The task: find which of 10 crystals that contain manganese reaches a Fermi velocity of 2.3 ×10⁵ m/s, within 0.1 ×10⁵ m/s, calculating one candidate at a time with PBE in Quantum ESPRESSO. These calculations use structures previously relaxed with PBEsol.

For all candidates the mean atomic mass is known beforehand:

| candidate | mean atomic mass (u) |
|---|---|
| MnCr2Co (P3m1) | 54.47 |
| MnRu2Si (Heusler) | 71.29 |
| MnFeNiPt (P4mm) | 91.14 |
| MnFe2 (Fmmm) | 55.54 |
| Mn2FeNi (P4/mmm) | 56.10 |
| MnNiPtGe (F-43m) | 95.34 |
| MnFeNiPd (P4mm) | 68.97 |
| MnWSi2 (Amm2) | 73.74 |
| MnZn (CsCl type) | 60.16 |
| MnFeCoNi (P4mm) | 57.10 |

For crystals that contain manganese, earlier results link a higher mean atomic mass to a higher Fermi velocity in most cases, which guides the choice of candidate.

Calculated first, MnZn gives 3.2 ×10⁵ m/s.

The value is too high, so MnCr2Co is tried next for its lower mean atomic mass of 54.47 u. It gives 2.3 ×10⁵ m/s.

The search therefore ends here with the crystal sought.